## Elastic constant C33 among crystals of three elements

Goal: an elastic constant C33 of 106.44 GPa, within 10.00 GPa. Candidates: 11 crystals of three elements. Method: PBE in the unnamed plane-wave code, one candidate per run. The mean nearest-neighbour distance of every candidate is known from earlier calculations. Here they are.

| candidate | mean nearest-neighbour distance (Å) |
|---|---|
| Y2InSn5 (I4/mmm) | 3.3208 |
| WTeO6 (P4mm) | 1.8742 |
| SiSnC2 (P6_3mc) | 1.9656 |
| TaNbN2 (P-6m2) | 2.2133 |
| AlBO3 (R-3c) | 1.4982 |
| Sc4InN5 (R-3m) | 2.2645 |
| ScGa5N6 (P3m1) | 1.9832 |
| ScGa3C3 (P6_3/mmc) | 2.1014 |
| ScInN2 (P4/nmm) | 2.2482 |
| In2CO (P3m1) | 2.2110 |
| AuRhSn2 (P-3m1) | 2.7369 |

Earlier results for crystals of three elements show that a larger mean nearest-neighbour distance mostly goes with a lower elastic constant C33. We use this to choose.

The first candidate is ScInN2. Its elastic constant C33 comes out as 279.59 GPa. Too high. Next is AuRhSn2, whose mean nearest-neighbour distance is larger (2.7369 Å). The result is 204.16 GPa. That is too high. So a crystal with a larger mean nearest-neighbour distance is next: Y2InSn5, with 3.3208 Å. It gives 74.54 GPa. Step back over the results. The rule and the values so far bound the mean nearest-neighbour distance from 2.7369 Å to 3.3208 Å. No untried candidate fits inside these bounds. Best value reached: 74.54 GPa, for Y2InSn5. Runs made in total: three runs.